Looking for the right maximum zone-centre phonon frequency without LO shift among crystals of three elements

Using PBE+D3(BJ) in the unnamed code, we look for a crystal with a maximum zone-centre phonon frequency without LO shift of 428.4 cm⁻¹, within 10.0 cm⁻¹, among 13 crystals of three elements. The candidates are calculated one by one.

Earlier calculations give the mean nearest-neighbour distance of each candidate, listed in the table below.

| candidate | mean nearest-neighbour distance (Å) |
|---|---|
| MgGeO3 (P4mm) | 1.87 |
| CdPbI4 (R-3m) | 3.12 |
| SiPbSb2 (R3m) | 2.68 |
| BiSbSe3 (R3m) | 2.86 |
| Ta2NiS5 (Cmcm) | 2.34 |
| TaWSe4 (P-6m2) | 2.56 |
| ZrHf2S6 (C2/m) | 2.54 |
| TaPBr8 (P2/m) | 2.49 |
| W2SeS3 (P3m1) | 2.43 |
| Zr2CS2 (I4/mmm) | 2.39 |
| GaIn3Se4 (P3m1) | 2.62 |
| GaInS2 (P6_3mc) | 2.44 |
| TiNbS4 (P-6m2) | 2.45 |

Earlier results tell us something useful here: among crystals of three elements, the maximum zone-centre phonon frequency without LO shift is mostly lower when the mean nearest-neighbour distance is larger. The choice of candidates follows this trend. We start with Zr2CS2. Its maximum zone-centre phonon frequency without LO shift is 522.3 cm⁻¹. Too high. Next is TaWSe4, whose mean nearest-neighbour distance is larger, at 2.56 Å. Its result is 293.8 cm⁻¹. A straight line through the last two results puts the target at a mean nearest-neighbour distance of about 2.46 Å. Of the remaining candidates, TiNbS4 (2.45 Å) comes nearest, and it gives 394.8 cm⁻¹. The last two results, joined by a straight line, point to a mean nearest-neighbour distance of about 2.41 Å. Among those left, W2SeS3 is closest at 2.43 Å. It gives 432.3 cm⁻¹. We are within the tolerance now, so the search stops here with this crystal after four runs.